Goal: find which of 8 crystals of space group P-42m that contain sulfur has a minimum direct gap of 0.9 eV, within 0.1 eV. We calculate the minimum direct gap one candidate at a time with r2SCAN in VASP 6.6.1. Each candidate's mean nearest-neighbour distance is known from previous calculations and listed below.

```
candidate  mean nearest-neighbour distance (Å)
Cd4TeSe2S                                2.630
ZrHf3S8                                  2.508
Mg4Te2SeS                                2.580
Cd4Te2SeS                                2.658
CaZn6CdS8                                2.386
CaCdSn6S8                                2.714
Li2VCuS4                                 2.257
CaBe6CdS8                                2.219
```

Earlier results for crystals of space group P-42m that contain sulfur show that those with a larger mean nearest-neighbour distance mostly have a smaller minimum direct gap, which helps pick the next candidate.

We started with ZrHf3S8. Its minimum direct gap comes out at 1.2 eV.

The last result is above the target, so the search moves to a larger mean nearest-neighbour distance. Mg4Te2SeS, with 2.580 Å, gives 2.4 eV.

That went the wrong way for Mg4Te2SeS. Mean nearest-neighbour distance clearly isn't the whole story, but the search goes on. Since the value exceeds the target, the next candidate is CaCdSn6S8, whose mean nearest-neighbour distance is larger at 2.714 Å. Its result is 0.4 eV.

Linear estimate: a mean nearest-neighbour distance of about 2.680 Å. The nearest remaining candidate is Cd4Te2SeS at 2.658 Å, which gives 0.9 eV.

That matches 0.9 eV within the tolerance, so this is our crystal.